## Search for the biaxial strain in the (0001) plane at which Ta2C (CdI2 type) reaches a given basal-plane phonon-limited resistivity at 300 K

The search looks for the biaxial strain in the (0001) plane that brings the basal-plane phonon-limited resistivity at 300 K of Ta2C (CdI2 type) to 16.1 μΩ cm within 0.2 μΩ cm, using PBEsol calculations in the unnamed plane-wave code. Calculations can be run at -3.6, -2.4, -1.2 and 0 % and at no other settings.

Run 1 at −2.4 %: 14.0 μΩ cm. This is too low, and one run does not show which way to go, so a second run is made at 0 %. It gives 16.0 μΩ cm. This is within the tolerance, so the search ends.